# Target density within a set of crystals with the cubic Laves structure

The task is to find, among 10 crystals with the cubic Laves structure, one with a density of 13.87 g/cm³ within 0.30 g/cm³. The density is calculated with LDA in GPAW, candidate by candidate. Known mean atomic masses of the candidates:

| candidate | mean atomic mass (u) |
|---|---|
| LuRh2 | 127 |
| NaAu2 | 139 |
| BaRh2 | 114 |
| TaCo2 | 100 |
| LuNi2 | 97 |
| CaIr2 | 142 |
| ScNi2 | 54 |
| YNi2 | 69 |
| ZrAl2 | 48 |
| LaNi2 | 85 |

For crystals with the cubic Laves structure, earlier results link a higher mean atomic mass mostly to a higher density. The next candidate is chosen accordingly.

We start with ScNi2. Its density comes out as 7.08 g/cm³.

This is too low, so next is a crystal with a higher mean atomic mass: LuRh2, with 127 u. It gives 12.93 g/cm³.

A straight line through the last two results puts the target at a mean atomic mass of about 139 u. Of the remaining candidates, NaAu2 comes nearest (139 u) and gives 11.89 g/cm³.

With NaAu2, the value moved away from the target despite the guide, so mean atomic mass does not account for everything. Further candidates follow. Since the value is too low, we pick CaIr2, whose mean atomic mass is higher at 142 u. The result is 13.78 g/cm³.

With the target, 13.87 g/cm³, met, this is the crystal sought. The search ends after four runs.